Screening crystals of two elements for a target volume per atom

We look for a crystal among 14 crystals of two elements whose volume per atom is 11.47 Å³, to within 0.70 Å³. Each candidate is calculated in turn, using HSE06 in the unnamed plane-wave code.

Below, the candidates are listed with their known mean atomic mass.

\begin{tabular}{lrr}
\hline
candidate & structure & mean atomic mass (u) \\
\hline
Ti5Ni3 & P4/mmm & 52 \\
In2Co & Fddd & 96 \\
Ta5Mo3 & P4/mmm & 149 \\
HgSe & wurtzite & 140 \\
VRh3 & Cu3Au type & 90 \\
AgPt5 & P4/mmm & 181 \\
MoP & NiAs type & 63 \\
InTe & I4/mcm & 121 \\
VW2 & I4/mmm & 140 \\
IrSn & P6/mmm & 155 \\
CdO & wurtzite & 64 \\
SiO2 & C222\_1 & 20 \\
VCu2 & Immm & 59 \\
GeC & zinc blende & 42 \\
\hline
\end{tabular}

Within crystals of two elements, the mean atomic masses and volumes per atom from earlier results mostly rise together. A higher mean atomic mass thus points to a larger volume per atom. This guides which candidate is tried next.

First, In2Co is calculated. The result is 17.91 Å³. This is too high. A crystal with a lower mean atomic mass is next: GeC, with 42 u. It gives 11.86 Å³. The target is reached with GeC, at 11.86 Å³. This took two runs.